Which of 12 crystals of space group P-4m2 has a volume per atom of 21.4 Å³, within 0.9 Å³? The volume per atom is calculated with vdW-DF-cx in SIESTA, one candidate at a time.

The mean atomic mass is already known for each candidate:

| candidate | mean atomic mass (u) |
|---|---|
| GaTlSb2 | 129.4 |
| GeSnPb2 | 151.4 |
| AlGaIn2Sb4 | 101.7 |
| Al3CuP2Se2 | 45.5 |
| TiSiC2 | 25.0 |
| Al2SbAs | 62.7 |
| Al2AsP | 40.0 |
| Ga2SbAs | 84.0 |
| In2AsP | 83.9 |
| NbGe2Sn | 89.2 |
| In2SbAs | 106.6 |
| HfSn3O8 | 55.2 |

Earlier data on crystals of space group P-4m2 show that the volume per atom is mostly larger where the mean atomic mass is higher. This holds for crystals of space group P-4m2 and directs the search.

1. The first candidate is TiSiC2, with a volume per atom of 11.8 Å³.
2. Too low, so the search moves to a higher mean atomic mass. Al2SbAs, with 62.7 u, gives 26.5 Å³.
3. A straight line through the last two results puts the target at a mean atomic mass of about 49.6 u. Al3CuP2Se2 comes nearest among those left, at 45.5 u, and gives 21.5 Å³.

This is the crystal that was looked for, and the search ends.